### Finding the biaxial strain in the (010) plane at which SnO2 (C222_1) reaches a wanted strain normal to the plane

Using the unnamed code with PBE, we search for the biaxial strain in the (010) plane at which the strain normal to the plane of SnO2 (C222_1) equals -1.2 %, allowing 0.1 %. Runs can be performed at -1.5, -0.75, +0.75 and +1.5 %, but not at any intermediate setting.

Starting at -0.75 %, we obtain 0.8 %.

The result so far is too high. Since a crystal that is stretched in a plane usually gets thinner across it, we move to +1.5 %, which gives -1.2 %. This lies within the tolerance, which completes the search.